# The biaxial strain in the (010) plane that gives TaSn3Se8 (P2/m) a chosen density

At what biaxial strain in the (010) plane does TaSn3Se8 (P2/m) have a density of 6.353 g/cm³, within 0.010 g/cm³? PBE+D3(BJ) runs in VASP are used to find out. The available settings are -1, -0.5, 0, +0.5 and +1 %, and nothing in between can be run.

A first calculation at 0 % returns 6.457 g/cm³. Current value: too high. It is known that stretching a crystal usually lowers its density. Accordingly, +1 % comes next and gives 6.348 g/cm³. Here the search ends, since the result is within the tolerance. By interpolation between runs, about +0.954 % would give exactly 6.353 g/cm³.